## Target minimum optical phonon frequency: a search through crystals of space group P31m that contain nitrogen

This search covers 13 crystals of space group P31m that contain nitrogen. It looks for a minimum optical phonon frequency of 166.2 cm⁻¹, within 4.0 cm⁻¹. Each run is a PBEsol calculation in the unnamed code for a single candidate.

Known values of the volume per atom from earlier calculations are listed for all candidates.

| candidate | volume per atom (Å³) |
|---|---|
| AlGa2In3N6 | 13.22 |
| Al6AsN5 | 11.94 |
| In6As5N | 25.52 |
| Sc3AlIn2N6 | 13.74 |
| Ga6PN5 | 12.58 |
| Ga6AsN5 | 12.84 |
| In5BN6 | 13.35 |
| In6AsN5 | 17.10 |
| Sc3Al3Ga5BN12 | 11.28 |
| AlGa3In2N6 | 12.47 |
| In6PN5 | 16.83 |
| Al6PN5 | 11.72 |
| Al5InN6 | 11.18 |

Among crystals of space group P31m that contain nitrogen, a larger volume per atom mostly goes with a lower minimum optical phonon frequency. Earlier results show this. The search uses it as a guide. The first calculation is for In6As5N. The result is 41.8 cm⁻¹. Too low. The next pick is Sc3AlIn2N6, whose volume per atom is smaller, at 13.74 Å³. It gives 128.1 cm⁻¹. The last result is too low. A crystal with a smaller volume per atom is next. This is Sc3Al3Ga5BN12, with a volume per atom of 11.28 Å³. It gives 87.4 cm⁻¹. Against expectation, Sc3Al3Ga5BN12 moved the result away from the target. The volume per atom does not explain everything. Since the value is too low, Al5InN6 follows. Its volume per atom of 11.18 Å³ is smaller. The calculation gives 168.2 cm⁻¹. This is the crystal looked for. The search concludes.